Using LDA (VWN) in FLEUR MaX-R8.1, we determine the biaxial strain in the (100) plane at which SnO2 (rutile) attains a band gap of 0.690 eV, to within 0.020 eV. All crystal structures are relaxed beforehand with r2SCAN. We compute this quantity only at -1, 0, +1 and +2 %.

The search begins at 0 %, which yields 0.892 eV. Being too high, this result needs a second run to indicate the direction. At +1 %, we obtain 0.789 eV. Drawing a straight line through the two latest results places the target at about +2.0 %. At the nearest setting, +2 %, we find 0.694 eV. This result lies within the tolerance, and the search ends.